The question is which of 8 crystals of space group I4_1/amd has a band gap of 4.0 eV, within 0.1 eV. I calculate the band gap with optB88-vdW in CP2K, one candidate at a time.

Here is the volume per atom for each candidate, as known from earlier calculations.

```
candidate,volume per atom (Å³)
AuBr,29.0
TiO2,11.6
HfO2,13.9
SrSi2,22.9
HfSiO4,10.8
GeO2,11.0
SiO2,8.8
ZrO2,14.6
```

For crystals of space group I4_1/amd, earlier results show the band gap mostly falling as the volume per atom rises. I use this to pick the next candidate.

My first calculation is for SrSi2 and gives 0.0 eV.

Since the result lies below the target, I pick HfSiO4, whose volume per atom is smaller at 10.8 Å³. It gives 5.3 eV.

The linear estimate from the last two results points to a volume per atom of about 13.8 Å³. HfO2 is nearest among those left, with 13.9 Å³, and comes out at 4.5 eV.

A linear estimate places the target at a volume per atom near 15.8 Å³. Among the remaining crystals, ZrO2 with 14.6 Å³ is closest. It gives 3.9 eV.

It falls within the tolerance, so this crystal is the one, found after four runs.